The task is to find, among 9 crystals that contain gallium, one whose effective electron mass is 0.05 mₑ, within 0.01 mₑ. Candidates are calculated one after another with r2SCAN in the unnamed plane-wave code. We start from the band gap of each candidate, known from earlier calculations:

| candidate | structure | band gap (eV) |
|---|---|---|
| LaGa2BiO6 | P-3m1 | 2.6 |
| Y2Sc5GaN8 | P4/mmm | 0.6 |
| Ba3Ga2O6 | I4/mmm | 1.4 |
| AlGaIn2Se6 | Cm | 1.0 |
| AlGa7N8 | Cm | 2.6 |
| AlGa2In3As6 | P31m | 0.4 |
| GaIn4As2P3 | Imm2 | 0.6 |
| Ga2InP3 | I-4m2 | 1.6 |
| YGaIn2O6 | R3 | 2.8 |

Earlier results for crystals that contain gallium point to a trend. A larger band gap mostly comes with a larger effective electron mass, so we pick candidates accordingly.

For Y2Sc5GaN8, the first crystal calculated, the effective electron mass is 0.27 mₑ.

That result is too high, so a crystal with a smaller band gap comes next: AlGa2In3As6, whose band gap is 0.4 eV. It gives 0.05 mₑ.

That matches the target within the tolerance. This crystal is the one we were looking for.